To find which of 12 crystals that contain lead has a minimum direct gap of 2.9 eV, within 0.1 eV, we run r2SCAN calculations in VASP 6.6.1 on one candidate at a time. All structures had first been relaxed with a separate method, PBE. This table lists the known mean atomic mass of each candidate.

<table>
<tr><th>candidate</th><th>structure</th><th>mean atomic mass (u)</th></tr>
<tr><td>ScPb2SbO6</td><td>Imm2</td><td>68</td></tr>
<tr><td>CaPbO2</td><td>Pmma</td><td>70</td></tr>
<tr><td>Si5PbC6</td><td>P31m</td><td>35</td></tr>
<tr><td>RbPb2IO6</td><td>Fm-3m</td><td>72</td></tr>
<tr><td>Pb2TeS</td><td>P4/mmm</td><td>144</td></tr>
<tr><td>ZrTi2Pb3O9</td><td>Pmm2</td><td>64</td></tr>
<tr><td>MgSnPb4S6</td><td>P2/m</td><td>97</td></tr>
<tr><td>MgPb4Te2Se3</td><td>R3m</td><td>135</td></tr>
<tr><td>HfTi2Pb3O9</td><td>Cmmm</td><td>69</td></tr>
<tr><td>PbSe</td><td>rock salt</td><td>143</td></tr>
<tr><td>Sr2TiPbO6</td><td>I4/m</td><td>53</td></tr>
<tr><td>GePb4Te2Se3</td><td>Cm</td><td>139</td></tr>
</table>

Among crystals that contain lead, a higher mean atomic mass mostly goes with a smaller minimum direct gap, according to earlier results. This helps us choose.

The calculation for RbPb2IO6, the first candidate, gives 2.3 eV.

This lies below the target. A crystal with a lower mean atomic mass comes next, namely Sr2TiPbO6 (53 u), and the result is 1.9 eV.

The rule of thumb fails for Sr2TiPbO6: its result moved away from the target. The mean atomic mass is not the whole story, so we go on. Since the value is too low, the next candidate has a lower mean atomic mass: Si5PbC6 with 35 u, giving 2.9 eV.

This crystal meets the target within the tolerance, and the search ends after three runs.